Using PBEsol in VASP, we calculate the minimum direct gap of 12 films that contain oxygen one by one until one reaches 2.934 eV, within 0.090 eV.

Earlier calculations give the mean nearest-neighbour distance for every candidate, as listed below.

```
candidate     crystal structure                    film  mean nearest-neighbour distance (Å)
Ag2CO3(001)              P2_1/m                   4.9 Å                                 1.55
LiScO2(001)            P4_12_12                   4.9 Å                                 1.90
BeO(001)               P4_2/mnm                   6.7 Å                                 1.58
KNa3O2(111)                   –  13 Å, K at the surface                                 2.42
Sc2O3(0001)                R-3c                   4.7 Å                                 1.95
LuNbO4(110)            I4_1/amd                  10.1 Å                                 1.90
MgTa2O6(001)           P4_2/mnm                  13.8 Å                                 1.93
ZrTiO4(100)                C2/m                   6.1 Å                                 1.89
MgTiO3(0001)                R-3                   4.6 Å                                 1.90
HfSnO4(010)                Cmmm                  10.2 Å                                 2.02
GaInO3(100)                C2/m                   6.4 Å                                 1.91
BaO(110)              rock salt                   9.8 Å                                 2.61
```

Within films that contain oxygen, the minimum direct gap has mostly been smaller where the mean nearest-neighbour distance is larger, according to earlier results. This rule, limited to films that contain oxygen, steers the choice of candidates.

We begin with LiScO2(001). Its minimum direct gap comes out as 3.265 eV. That is too high, so the next candidate has a larger mean nearest-neighbour distance: Sc2O3(0001), with 1.95 Å. It gives 2.974 eV. With this result the search is complete, and this is the crystal that was looked for.